Target: a formation energy of -0.2168 eV/atom for Ge2BiSbTe5 (Cm), within 0.0060 eV/atom, set by share of Te replaced by Se. Runs use MACE-MPA-0 in MACE 0.3.16. Calculations are available only at 0, 20, 60, 80 and 100 %.

The first run, at 60 %, gives -0.1935 eV/atom.

This is too high, and one run does not show which way to go, so a second run follows at 0 %. It gives -0.1215 eV/atom.

A linear estimate from the last two runs puts the target near 79 %. The closest setting available is 80 %, which gives -0.2163 eV/atom.

The result is within the tolerance, so the search stops here, after three runs.

Below, the same runs appear in the order in which they were carried out.

```
share replaced (%)  formation energy (eV/atom)
60                                     -0.1935
0                                      -0.1215
80                                     -0.2163
```